Among 11 crystals that contain zirconium, one with a formation energy of -2.73 eV/atom within 0.10 eV/atom is sought. Each candidate is calculated separately using PBEsol in the unnamed code.

For each candidate, the volume per atom is already known from earlier calculations and is shown in the table.

| candidate | structure | volume per atom (Å³) |
|---|---|---|
| ZrHf3N4 | Pmmm | 11.50 |
| Ce2ZrO6 | P-3m1 | 12.34 |
| ZrTaW2 | P2/m | 17.22 |
| ZrAg | R-3m | 19.20 |
| ZrSi2Ge3 | I-4m2 | 23.47 |
| ZrAl4Cu | Cmme | 17.07 |
| Zr2SiSnO8 | Cmm2 | 11.26 |
| Zr2NbSi2 | P4/mbm | 17.33 |
| Zr3TiN4 | P4/mmm | 11.27 |
| ZrAl6W | P4/mmm | 15.90 |
| Ba3SrZr2Sn2O12 | I4mm | 14.17 |

Earlier results for crystals that contain zirconium show that those with a larger volume per atom mostly have a higher formation energy. This was used to guide the choice. Starting with ZrAl4Cu, the calculated formation energy is -0.04 eV/atom. The value is above the target, and Zr2SiSnO8, with a smaller volume per atom of 11.26 Å³, is tried next. It gives -2.75 eV/atom. With this result the search is complete: this crystal is the one required.